A crystal with a mean nearest-neighbour distance of 2.1381 Å, within 0.0300 Å, is sought among 11 crystals that contain titanium. One candidate at a time is calculated with HSE06 in the unnamed plane-wave code.

For all candidates, the mean atomic mass is known in advance, as listed below.

| candidate | structure | mean atomic mass (u) |
|---|---|---|
| TiMoSiC3 | P3m1 | 34.66 |
| TiC | WC type | 29.94 |
| Ti5NbC3 | P31m | 40.92 |
| TiTaW2 | Heusler | 149.12 |
| Ti4W5 | P-3m1 | 123.41 |
| Ti5Ni3 | P4/mmm | 51.93 |
| TiAl5Rh | P4/mmm | 40.81 |
| Ti2VSi2 | P4/mbm | 40.57 |
| TiMo3 | Fm-3m | 83.93 |
| Zr4Ti4Ag3Hg | I4mm | 90.05 |
| Ti2NbGe6 | C222 | 69.38 |

Earlier results for crystals that contain titanium show that those with a higher mean atomic mass mostly have a larger mean nearest-neighbour distance. This guides the choice among the candidates.

Candidate 1 is Zr4Ti4Ag3Hg. Its mean nearest-neighbour distance is 2.8582 Å. The value lies above the target. The next choice is TiMoSiC3, with a lower mean atomic mass of 34.66 u. It gives 1.9439 Å. A linear estimate from the last two results places the target near a mean atomic mass of 46.42 u. The closest remaining candidate is Ti5NbC3, at 40.92 u, which gives 2.1054 Å. The value lies below the target. The next choice is Ti5Ni3, with a higher mean atomic mass of 51.93 u. It gives 2.5973 Å. The search ended without a match after four runs. Based on the results so far and the search rule, the sought crystal should have a mean atomic mass between 40.92 u and 51.93 u. None of the untried candidates falls in this range. The closest result was that of Ti5NbC3, with 2.1054 Å.